Tuning the volume per atom of MnZnO2 (Pmc2_1) by adjusting the biaxial strain in the (001) plane

The target is a volume per atom of 12.42 Å³ for MnZnO2 (Pmc2_1), to within 0.01 Å³. Runs with rigid-ion Morse in LAMMPS 22 Jul 2025 at different values of the biaxial strain in the (001) plane are used to locate it. The available settings for this search are -3, -2, -1 and 0 %, so the answer has to be taken from these alone.

The initial setting is 0 %, and it gives 12.70 Å³. With the value too high, the choice of the next setting follows from the fact that stretching a crystal usually gives it more volume. Accordingly, -2 % is tried next, and it yields 12.54 Å³. From a straight line through the latest two values, the target falls at roughly -3.5 %. Running the nearest setting, -3 %, gives 12.42 Å³. This lies within the tolerance, which completes the search.